### Which biaxial strain in the (100) plane brings NbAlRu2 (P4/mmm) to the wanted volume per atom

I searched for the biaxial strain in the (100) plane at which the volume per atom of NbAlRu2 (P4/mmm) is 14.696 Å³, give or take 0.010 Å³, using MACE-MPA-0 in MACE 0.3.16. Only -1.5, -1, -0.5 and 0 % are available as settings for these runs.

I started at −1 %, which gave 14.778 Å³. With the current value too high, and given that stretching a crystal usually gives it more volume, the sensible next step was −1.5 %. It produced 14.701 Å³. Since that falls inside the tolerance, no further runs were needed. In total it took two runs.